Finding the pressure that gives LaAl2 (cubic Laves) a chosen density

Runs with PBEsol in GPAW 26.7.0 are used to find the pressure that brings the density of LaAl2 (cubic Laves) to 4.98 g/cm³, within 0.02 g/cm³. The choice is limited to 0, 1.5, 3, 4.5 and 6 GPa, since runs are possible only there.

The search starts at 0 GPa, which gives 4.88 g/cm³.

So far the result is too low, and pressure raises the density. The search therefore continues with 3 GPa, giving 5.07 g/cm³.

A linear estimate from the last two runs puts the target near 1.6 GPa. The closest available setting is 1.5 GPa, which gives 4.98 g/cm³.

That lies close enough to the target of 4.98 g/cm³, and the search stops here.